### MgAl2H8 (single layer): finding the biaxial strain in its plane that gives the wanted minimum direct gap

Here we look for a biaxial strain in its plane that brings the minimum direct gap of MgAl2H8 (single layer) to 4.69 eV. The tolerance is 0.01 eV. The runs use WC in FLEUR MaX-R8.1. The structures used here come from an earlier relaxation with r2SCAN. The calculations can be done at 0, +0.5, +1 and +1.5 %. No other settings are available.

First run: at +1.5 %, we get 4.56 eV.
The first run sat at one end of the settings, and the value was too low. There is nowhere to go but the other way. So the next run uses +1 %, which gives 4.62 eV.
Draw a straight line through the last two results. It hits the target near +0.42 %. We run at +0.5 %, the closest setting we have, and get 4.68 eV.
That falls within the tolerance. We are done after three runs.

The following table sums up the runs. Rows follow the order in which they were made.

| strain (%) | minimum direct gap (eV) |
|---|---|
| 1.5 | 4.56 |
| 1 | 4.62 |
| 0.5 | 4.68 |